**Selection of crystals that contain antimony by shear modulus**

The question was which of 11 crystals that contain antimony had a shear modulus of 69.9 GPa, within 2.0 GPa. The shear modulus was calculated for one candidate at a time with MACE-MPA-0 in MACE.

The following table lists the formation energy of every candidate, as obtained in earlier calculations.

```
candidate,formation energy (eV/atom)
InBSb2 (R3m),0.37
Sr5Sb3O12 (P-1),-2.39
Ga4InSb4P (I-4),-0.18
NaSbTeSe (R3m),-0.56
PdPt3BiSb7 (R3),-0.41
LiAgSb2O6 (R32),-1.40
Al3SbAs2 (Imm2),-0.36
Mg14InSb (P-6m2),-0.05
Al2SbAs (Pmn2_1),-0.30
TiOsSb (P31m),-0.17
Y2TaSbO8 (Cm),-2.91
```

Earlier results for crystals that contain antimony showed that those with a higher formation energy mostly had a lower shear modulus, and this guided the choice of candidates.

InBSb2 was calculated first. Its shear modulus was 14.4 GPa. The result was too low, so a crystal with a lower formation energy was taken next: Sr5Sb3O12, whose formation energy is -2.39 eV/atom. It gave 57.1 GPa. Since the value fell short of the target, the next candidate was Y2TaSbO8, with a lower formation energy of -2.91 eV/atom. Its result was 70.6 GPa. The crystal therefore met the requirement, and the search stopped here.